# The share of Sb replaced by Bi at which Sb4Te3Se3 (C2/m) reaches the wanted mean nearest-neighbour distance

I looked for the share of Sb replaced by Bi at which Sb4Te3Se3 (C2/m) has a mean nearest-neighbour distance of 2.897 Å, within 0.002 Å. The runs used PBE+D3(BJ) in VASP. We can only run it at 0, 25, 50, 75 and 100 %.

The first run, at 100 %, gave 2.963 Å. The value from the first run was too high, and that run already used an extreme setting. So the search can only go one way. 50 % comes next and gives 2.904 Å. The step helped but fell short. So I went further, to 25 %. That gave 2.896 Å. This lies within the tolerance of the target. The search took three runs.